For Ge6SnPb (Pm), the biaxial strain in the (100) plane is changed until the strain normal to the plane is −0.72 %, within 0.09 %. All runs are done with PBE in VASP 6.6.1. Only the values -2, -1, +1 and +2 % can be sampled in the calculations.

The starting point is −1 %. It gives 0.52 %. The value is too high at this point. We moved to +1 %, since a crystal that is stretched in a plane usually gets thinner across it. The new value is −0.47 %.

Not far enough yet. Continuing in the same direction, the run at +2 % gives −0.90 %. We found no setting that fits. +1 % and +2 % are neighbouring settings, and their results bracket the target of −0.72 %. Both fall outside the tolerance. +2 % gives the closest value, −0.90 %. A straight line between the two results meets the target at about +1.6 %.